## Finding the pressure that gives CsLiZnF4 (P4/mmm) a chosen change in volume per atom

At what pressure does the change in volume per atom of CsLiZnF4 (P4/mmm) reach -13.30 %, to within 0.40 %? We answer this with PBE+D3 calculations in SIESTA. Calculations are available only at 2, 4, 6 and 8 GPa, so the answer has to be one of these settings.

We begin at 4 GPa and obtain -7.84 %. This is too high, and a single run does not tell us which way to move, so a second run is made at 6 GPa. It gives -10.79 %. A linear estimate based on the last two results gives about 7.7 GPa. The closest setting available is 8 GPa, and there the result is -13.13 %. That is close enough to -13.30 %, and the search stops after three runs.